Finding the pressure that gives Ge7TeSe6 (C2/m) a chosen lattice parameter b

The aim here is a lattice parameter b of 3.94 Å for Ge7TeSe6 (C2/m), to within 0.01 Å, by adjusting the pressure. Each trial is a calculation with PBEsol in GPAW 26.7.0. Only the following settings can be computed: 0, 1.5, 3 and 4.5 GPa.

The first run, at 0 GPa, gives 3.97 Å. The value so far is too high. Since pressure usually shortens the lattice parameters, the next setting to try is 1.5 GPa, on the side this points to. It gives 3.94 Å. This result is within the tolerance, which brings the search to an end.